We look for the pressure at which NiAg2Sn (Heusler) has a mean nearest-neighbour distance of 2.738 Å, within 0.004 Å. The runs use r2SCAN+rVV10 in VASP 6.6.1. The available settings are 0, 3, 6 and 12 GPa. No other settings can be run.

A first calculation at 3 GPa returns 2.756 Å. So far the result is too high. We know that pressure usually brings the atoms closer together. This points to 6 GPa, which gives 2.737 Å. That matches 2.738 Å within the tolerance, and the search is done.